Setting the pressure to reach a target mean nearest-neighbour distance in MoC (WC type)

The aim was a mean nearest-neighbour distance of 2.177 Å for MoC (WC type), within 0.001 Å, by varying the pressure. Calculations used PBE in Quantum ESPRESSO. Only 0, 2.5, 5 and 10 GPa are available as settings for the runs.

We started at 0 GPa. This gives 2.196 Å.
It is known that pressure usually brings the atoms closer together. The result so far was too high, so the next setting was 2.5 GPa. This gave 2.191 Å.
From a straight line through the last two results, the target lies at about 9.5 GPa. At 10 GPa, the closest setting, the value is 2.176 Å.
This lies within the tolerance, which ends the search after three runs.